At which biaxial strain in the (0001) plane does the volume per atom of SiGe2Sn (R3m) reach 24.3 Å³, within 0.1 Å³? Calculations with PET-MAD-S 1.6 in UPET answer this. Calculations are available only at -3, -2, -1 and 0 %.

The first run, at 0 %, gives 25.0 Å³. The value so far is too high. Since stretching a crystal usually gives it more volume, the next setting is −1 %, which gives 24.7 Å³. By a straight line through the last two results, the target lies at about −2.3 %. Run at the nearest setting, −2 %: 24.3 Å³. At −2 %, 24.3 Å³ meets the target of 24.3 Å³, after three runs.

The following table collects each run described, in chronological order.

```
strain (%)  volume per atom (Å³)
0                           25.0
−1                          24.7
−2                          24.3
```